The aim is to find, among 10 crystals of space group P-43m that contain tin, a crystal whose lattice parameter a comes to 5.9890 Å within 0.0200 Å. The lattice parameter a of one candidate at a time is calculated with GFN1-xTB in tblite.

For every candidate, the mean atomic mass is known in advance and is listed in the following table.

```
candidate  mean atomic mass (u)
Sn7C                      105.4
Ge5Sn3                     89.9
SiSn7                     107.4
Si7Sn                      39.4
Ge3Sn4C                    88.1
Si4Ge3Sn                   56.1
SiGe4Sn3                   84.3
Ge3Sn5                    101.4
Si3SnC4                    31.4
Si5Sn3                     62.1
```

Earlier results for crystals of space group P-43m that contain tin show that those with a higher mean atomic mass mostly have a larger lattice parameter a, and this guided the choice of candidates.

The search starts with SiSn7, whose lattice parameter a comes out at 6.3813 Å. Since the value lies above the target, the search moves to a lower mean atomic mass and takes SiGe4Sn3 (84.3 u), which yields 5.9754 Å. This crystal is the one that was looked for, and the search stopped here.